Selecting from sheets that contain bromine by maximum atomic spin moment

The search covers 9 sheets that contain bromine and seeks a maximum atomic spin moment of 3.49 μB, within 0.08 μB, using rVV10 in the unnamed plane-wave code for one candidate after another.

Earlier calculations provide the mean nearest-neighbour distance of every candidate. The table shows these values.

```
candidate,form,mean nearest-neighbour distance (Å)
CrCuBr4,2 layers,2.56
FeBr2,4 layers,2.64
NiBr2,2 layers,2.57
MnFePBr,3 layers,2.34
GaNiS2Br2,2 layers,2.40
MnNiBr2Cl2,2 layers,2.52
CrSBr,2 layers,2.45
CdFeBr4,2 layers,2.69
CrCoS2Br2,single layer,2.38
```

Earlier results for sheets that contain bromine show that those with a larger mean nearest-neighbour distance mostly have a larger maximum atomic spin moment. This guides the choice of candidates.

The first candidate is GaNiS2Br2. Its maximum atomic spin moment is 0.10 μB. The result falls short of the target. The search moves to a larger mean nearest-neighbour distance and takes CdFeBr4 (2.69 Å), which gives 3.47 μB. The crystal therefore fits the target, which ends the search.